The aim was to find which of 12 crystals that contain selenium had a band gap of 1.21 eV, within 0.07 eV. The band gap was calculated for one candidate at a time with r2SCAN in the unnamed plane-wave code.

For reference, the candidates' formation energies from earlier calculations were as follows.

| candidate | structure | formation energy (eV/atom) |
|---|---|---|
| Hg5TeSe3S | Imm2 | -0.226 |
| Zn5Se4S | R3m | -0.869 |
| Ag2HgGeSe4 | I-42m | -0.248 |
| Mg6Te5Se | C2/m | -1.052 |
| SrSnSe3 | P6_3mc | -0.961 |
| MgHfSe3 | R-3 | -1.461 |
| ZnPbSe2 | Pmn2_1 | -0.680 |
| HgPb3Se4 | R-3m | -0.527 |
| In2CuAgTe2Se2 | C2 | -0.439 |
| ZnCu2SiSe2S2 | C2 | -0.585 |
| Cu2HgSiTeSeS2 | Cm | -0.353 |
| Zn4Hg2Te3Se3 | P3m1 | -0.502 |

Earlier data on crystals that contain selenium linked a higher formation energy with a smaller band gap in most cases. This relation, limited to crystals that contain selenium, directed the search. For Cu2HgSiTeSeS2, the first candidate, the result was 0.50 eV. Below target, so the search moved to a lower formation energy: ZnPbSe2 (-0.680 eV/atom) gave 1.50 eV. Linear estimate of the formation energy at the target: about -0.585 eV/atom. Nearest remaining candidate: ZnCu2SiSe2S2 (-0.585 eV/atom). Result: 1.24 eV. With this result inside the tolerance, the crystal was identified and no further candidates were examined. The search used three runs.